Which biaxial strain in the (001) plane gives La2YAl3O9 (Cmmm) an in-plane stress of 2.78 GPa? We accept any result within 0.60 GPa. To find out, we run PBE calculations in Quantum ESPRESSO 7.5. Keep in mind that only a few settings are available. They are -1.6, -0.8, +0.8 and +1.6 %.

First we try +1.6 %. We obtain 5.49 GPa. The current value is too high. Here the physics helps, since more stretching needs more tensile stress. The next setting is therefore -0.8 %. It gives -3.10 GPa. A straight line through the two latest points crosses the target at roughly +0.84 %. So we go to +0.8 %, the nearest setting. This gives 2.85 GPa. We have hit the target within the tolerance. The search is over.